**Finding the biaxial strain in the (111) plane that gives SrH2 (fluorite) a desired minimum direct gap**

Suppose we need the minimum direct gap of SrH2 (fluorite) to be 2.88 eV, within 0.01 eV. Calculations with PBE in CP2K 2026.2 tell us which biaxial strain in the (111) plane achieves this. Calculations are available only at the following settings: -2.4, -1.2, 0, +1.2 and +2.4 %.

The first run, at -2.4 %, gives 2.84 eV. The opening run was placed at the edge of the range of settings. Its result fell short of the target, which leaves only the settings on one side to explore. Moving to 0 % gives 2.91 eV. Drawing a straight line through the two most recent results, the target lies at roughly -1.0 %. At the nearest setting, -1.2 %, the result is 2.88 eV. This is within the tolerance, so the search ends here after three runs.

To summarise the procedure, the runs are set out below in the order in which they were carried out.

| strain (%) | minimum direct gap (eV) |
|---|---|
| -2.4 | 2.84 |
| 0 | 2.91 |
| -1.2 | 2.88 |